# Selecting from crystals that contain carbon by minimum direct gap

Our target is a minimum direct gap of 1.257 eV, with a tolerance of 0.100 eV, somewhere among 10 crystals that contain carbon. We calculate the candidates one by one with HSEsol in the unnamed code. All structures were first relaxed with PBE and then used as they were. Each candidate's mean atomic mass is known in advance. The values are:

```
candidate        mean atomic mass (u)
SiC (wurtzite)                  20.05
Si2SnCO8 (Cmmm)                 26.24
Al2CO (P-6m2)                   20.49
GeC7 (P-43m)                    19.59
ZrSiC2 (P3m1)                   35.83
CO2 (C222_1)                    14.67
TiSiC2 (Cm)                     24.99
Si7SnC8 (R3m)                   25.71
SiC (R3m)                       20.05
SiC (P6_3mc)                    20.05
```

Earlier results for crystals that contain carbon show that those with a higher mean atomic mass mostly have a smaller minimum direct gap. This guides which candidate to try next.

The first candidate is CO2, and its minimum direct gap comes out as 9.103 eV.

Since the value is too high, we pick ZrSiC2, whose mean atomic mass is higher at 35.83 u. The calculation gives 1.263 eV.

This crystal therefore meets the target of 1.257 eV, and the search is complete after two runs.